We want to find the pressure at which ZrHfPb2O6 (P4/mmm) has a lattice parameter c of 4.147 Å, to within 0.003 Å. The calculations are done with PBE in CP2K 2026.2. No settings other than 0, 3, 6 and 9 GPa can be used for a run.

Run 1 is made at 9 GPa. Result: 4.102 Å. Known from physics: pressure usually shortens the lattice parameters. With the current value too low, the search moves to 3 GPa and obtains 4.146 Å. At 3 GPa, with 4.146 Å, the target of 4.147 Å is met after two runs.